# Finding a match for a given refractive index in crystals that contain chlorine

Which of these 9 crystals that contain chlorine has a refractive index of 2.01, within 0.02? We calculate the refractive index one candidate at a time, using PBEsol in the unnamed code. From earlier calculations, the band gap of every candidate is known. It is listed below.

<table>
<tr><th>candidate</th><th>structure</th><th>band gap (eV)</th></tr>
<tr><td>Au4Br3Cl</td><td>Imm2</td><td>1.58</td></tr>
<tr><td>K3I2Cl</td><td>P-3m1</td><td>3.78</td></tr>
<tr><td>Ca2Cl3F</td><td>Pmn2_1</td><td>4.64</td></tr>
<tr><td>Cs4Sn4BrCl11</td><td>Pm</td><td>2.94</td></tr>
<tr><td>Ac4Br3ClO4</td><td>I4mm</td><td>4.03</td></tr>
<tr><td>Na3ClF2</td><td>C2/c</td><td>4.91</td></tr>
<tr><td>Ba5Br8Cl2</td><td>P4/n</td><td>4.27</td></tr>
<tr><td>Li4BrCl3</td><td>Pm-3m</td><td>5.92</td></tr>
<tr><td>CsKAg4IBrCl4</td><td>Pm</td><td>2.09</td></tr>
</table>

In earlier results for crystals that contain chlorine, band gap and refractive index mostly move in opposite directions. A larger band gap points to a lower refractive index. The next candidate is picked on that basis.

The first run is on Ac4Br3ClO4. It gives 2.11. Too high, so we look for a larger band gap. Ca2Cl3F has 4.64 eV. It gives 1.78. The last two results, on a straight line, point to a band gap of about 4.21 eV. Ba5Br8Cl2 (4.27 eV) is nearest and gives 1.88. Summary after three runs: the wanted crystal should have a band gap from 4.03 eV to 4.27 eV. This estimate comes from the results and the search rule. No remaining candidate fits the interval. The best result was 2.11, for Ac4Br3ClO4.